The aim is to find, among 11 crystals of three elements, a crystal whose minimum direct gap equals 2.513 eV to within 0.070 eV. Candidates are evaluated successively by PBEsol calculations with the unnamed code. Earlier calculations provide the formation energy for every candidate, as summarised in the following table.

| candidate | structure | formation energy (eV/atom) |
|---|---|---|
| Pb3Se2S | C2/m | -0.543 |
| Pb2TeSe | R3m | -0.228 |
| Al5As2P3 | Imm2 | -0.518 |
| Zn4SeS3 | Pmm2 | -0.784 |
| Li4AgF5 | I4/mmm | -2.415 |
| GaIn2P3 | Imm2 | -0.264 |
| Si2Sb2O7 | Fd-3m | -1.912 |
| Si3SnO8 | C2/m | -2.430 |
| CaAg2O2 | I4_1/amd | -1.156 |
| AlCuS2 | I-42d | -0.844 |
| MgSb2O6 | P4_2/mnm | -1.810 |

Within crystals of three elements, a higher formation energy has mostly been found together with a smaller minimum direct gap in previous results, and this observation informs which candidate is examined next.

The search starts with Pb2TeSe, which gives 1.073 eV. The value lies below the target. The next candidate, MgSb2O6, has a lower formation energy of -1.810 eV/atom and gives 1.272 eV. This result is too low, so a crystal with a lower formation energy is chosen next: Si3SnO8, with a formation energy of -2.430 eV/atom. It gives 3.355 eV. A linear estimate places the target at a formation energy of about -2.179 eV/atom. Among the candidates still available, Li4AgF5 (-2.415 eV/atom) lies nearest and returns 2.559 eV. This identifies the crystal sought, and no further candidates need to be examined.